The aim was to find the pressure that brings the lattice parameter c of GaAlP2 (P-4m2) to 5.408 Å, within a tolerance of 0.004 Å, on the basis of r2SCAN calculations carried out in the unnamed plane-wave code. Runs can be carried out only at 0, 1.5, 3 and 4.5 GPa, with no intermediate settings.

We began at 0 GPa, which yields 5.463 Å. It is known that pressure usually shortens the lattice parameters. As the value reached so far is too high, the search moves to the side this points to, where 1.5 GPa gives 5.433 Å. According to a linear estimate from the last two runs, the target is reached at about 2.7 GPa. At 3 GPa, the closest available setting, we find 5.405 Å. Since this is within the tolerance, the search is complete after three runs.